## A search over crystals that contain zirconium for a given band gap

Among 13 crystals that contain zirconium, I looked for one with a band gap of 1.22 eV to within 0.05 eV. The calculations were done with r2SCAN in GPAW, one candidate at a time. These values were computed on structures that had already been relaxed with r2SCAN+D3(BJ).

We already know the mean atomic mass of all the candidates. They are listed here:

| candidate | mean atomic mass (u) |
|---|---|
| ZrSnS4 (P-3m1) | 56.36 |
| ZrSiTe (P4/nmm) | 82.30 |
| ZrSe2 (CdI2 type) | 83.06 |
| Zr2HfSe6 (R-3) | 92.75 |
| ZrHfS4 (C2/m) | 66.33 |
| ZrPt3S8 (P-3m1) | 77.75 |
| ZrHfTaNbSe8 (P2/m) | 97.94 |
| ZrSnSe4 (P-3m1) | 87.64 |
| ZrCl4 (P2/c) | 46.60 |
| ZrTeSe2 (Pm) | 94.19 |
| ZrSnTe4 (P-3m1) | 120.06 |
| ZrHfTa2Se8 (P2/m) | 105.28 |
| ZrSnSeS3 (P3m1) | 64.18 |

The choice was guided by earlier results for crystals that contain zirconium, where those with a higher mean atomic mass mostly had a smaller band gap.

First came ZrSiTe. Its band gap came out at 0.00 eV. That is too low, so the next candidate has a lower mean atomic mass: ZrSnS4, with 56.36 u. It gave 1.24 eV. That matches the target of 1.22 eV within the tolerance, so this is the crystal I was looking for. It took two runs to find it.